The biaxial strain in the (100) plane at which YbScSi2 (Amm2) reaches a given mean nearest-neighbour distance

At what biaxial strain in the (100) plane does the mean nearest-neighbour distance of YbScSi2 (Amm2) come to 2.653 Å, within 0.001 Å? This is answered by calculations with MACE-MPA-0, carried out in MACE 0.3.16. The settings covered by the runs are -0.75, 0, +0.75 and +1.5 %. No other settings can be checked with this data.

The first run, at +1.5 %, gives 2.667 Å. The current value is too high, and stretching a crystal usually moves its atoms apart. The search therefore moves to 0 %, which gives 2.659 Å. A linear estimate from the last two runs gives about -1.12 %. The next run is therefore at -0.75 %, the nearest available setting, and the result is 2.653 Å. That lies close enough to the target of 2.653 Å, so no further runs are needed.